There are 15 crystals that contain tantalum to choose from. We want one whose longitudinal speed of sound is 5.82 km/s, within 0.10 km/s, and we calculate one candidate at a time with MACE-MPA-0 in MACE 0.3.16.

The volume per atom of each candidate has been calculated before. These results are collected below.

```
candidate       structure  volume per atom (Å³)
Hf2TaIrO8            Cmm2                12.225
LuSc2TaO7          C222_1                11.997
ZrTaC                P3m1                15.125
La3YTa2Nb2O16          C2                13.816
Ta3NbN4O4              Cm                13.921
TaWSi2Ge2            P4mm                14.851
Ta4Ru2N3             C2/m                12.698
TaNb3Cr8             P3m1                14.077
TaNbCu2O6             R-3                11.474
ZrTaNbN3               Cm                11.235
YTaSi2O8            I-4m2                11.420
TaSiC2             P6_3mc                12.466
Y2TaNbO8             Pnc2                13.170
TaHg3          Cu3Au type                20.231
Ta2WMoN4             Pmm2                10.380
```

For crystals that contain tantalum, earlier results suggest a pattern. Where the volume per atom is larger, the longitudinal speed of sound is mostly lower. We let this guide the search.

The search opens with TaSiC2, whose longitudinal speed of sound turns out to be 5.46 km/s. Too low. To bring the value up, we move to a smaller volume per atom. The next candidate is TaNbCu2O6 with 11.474 Å³, and it gives 6.30 km/s. Following the straight line through the last two results leads to a volume per atom near 12.041 Å³. The best match left is LuSc2TaO7, at 11.997 Å³. Its value is 6.26 km/s. Too high. To bring the value down, we move to a larger volume per atom. The next candidate is Hf2TaIrO8 with 12.225 Å³, and it gives 5.78 km/s. This is within the tolerance of the target, so this crystal is the one we were looking for.